At which share of Nb replaced by Ta does the density of NbP (I4_1md) come to 8.9 g/cm³, within 0.2 g/cm³? Calculations with PET-MAD-S 1.6+D3(BJ), run in UPET 0.3.1, are used to answer this. Runs are restricted to the settings 0, 25, 50, 75 and 100 %.

A first run at 100 % gives 11.4 g/cm³.

An extreme setting was used first and produced a result above the target. Only one side of the range is left to search. 50 % gave 8.9 g/cm³.

This is within the tolerance of the target, and the search ends.